How the share of Hf replaced by Zr can be chosen to give HfWN2 (P-6) a set longitudinal speed of sound

For HfWN2 (P-6), we look for the share of Hf replaced by Zr that brings the longitudinal speed of sound to 6.084 km/s, allowing a deviation of 0.040 km/s, and we do so by running PET-OMat-S calculations in UPET 0.3.1. Here the choice is limited: a run can be performed at 0, 33.3, 66.7 and 100 %, and at no other setting.

The search opens with a run at 100 %, which gives 6.652 km/s.

The first run was made at one end of the range of settings, and its value came out too high. Only settings on one side of it are left to try, so we turn next to 33.3 %, which gives 6.102 km/s.

Since this is within the tolerance of the target, the search ends at this point.